# Tuning the work function of TaVC2 (P4/mmm) by thickness of a film with (110) faces

The question is at which thickness of a film with (110) faces the work function of TaVC2 (P4/mmm) equals 3.86 eV, to within 0.01 eV. It is answered by PBE calculations carried out in GPAW. Runs are available only at the following settings: 4.4, 6.5, 8.7 and 10.9 Å.

Run 1, at 8.7 Å: 3.83 eV. This is below the target. One run does not show in which direction to move, so a second run is made at 6.5 Å. It gives 3.75 eV. The last step went in the wrong direction. The next run is at 10.9 Å, on the other side, and gives 3.86 eV. The search is terminated: the tolerance is satisfied after three runs.

Summary of all runs, in the order carried out:

```
thickness (Å),work function (eV)
8.7,3.83
6.5,3.75
10.9,3.86
```